# Search over biaxial strain in the (10-10) plane for a target density in SrBi2O6 (P-31m)

The target is a density of 6.864 g/cm³ ± 0.020 g/cm³ for SrBi2O6 (P-31m). The biaxial strain in the (10-10) plane is varied, and each setting is evaluated with SCAN+rVV10 in VASP 6.6.1. Runs can be carried out at 0, +1.5, +3 and +4.5 % and at no other settings.

The search was started at 0 %, where a value of 6.987 g/cm³ was obtained. It is known that stretching a crystal usually lowers its density. Because the current value is too high, +3 % was chosen next, and it yielded 6.739 g/cm³. A linear estimate from the last two results places the target near +1.5 %. The closest available setting is +1.5 %, which gave 6.866 g/cm³. This is within the tolerance of the target, and the search was ended after three runs.